Among 11 crystals that contain nitrogen, a crystal with a refractive index of 2.22, within 0.03, is sought. Candidates are calculated one after the other with PBEsol in the unnamed plane-wave code.

Earlier calculations provide the minimum direct gap of every candidate, as shown below.

```
candidate         minimum direct gap (eV)
GaAlN2 (R-3m)                       2.809
AgPN2 (I-42d)                       2.644
Sc3AlInN5 (R3m)                     1.595
Al4GaN5 (R3m)                       3.125
Al3Si5N9O (Pbcm)                    1.622
MgZn3C4N8 (R-3m)                    2.528
Hf3N4 (I-43d)                       1.851
Si3Ge3N8 (Pm)                       3.297
Sc4InN5 (R-3m)                      1.344
Sc2AlInN4 (R-3m)                    2.052
GeN2 (Pa-3)                         2.838
```

Earlier results for crystals that contain nitrogen show that those with a larger minimum direct gap mostly have a lower refractive index. This trend is used to guide the choice of candidates.

A first calculation was made for GaAlN2, giving 2.53.

That is too high, so the next candidate should have a larger minimum direct gap: Si3Ge3N8, with a minimum direct gap of 3.297 eV. It gives 2.17.

The linear estimate based on the last two results is a minimum direct gap of about 3.229 eV. Since Al4GaN5, with 3.125 eV, comes nearest among the remaining candidates, it was chosen, and 2.20 was found.

Since this crystal meets the target, it is taken as the result of the search, which required three runs.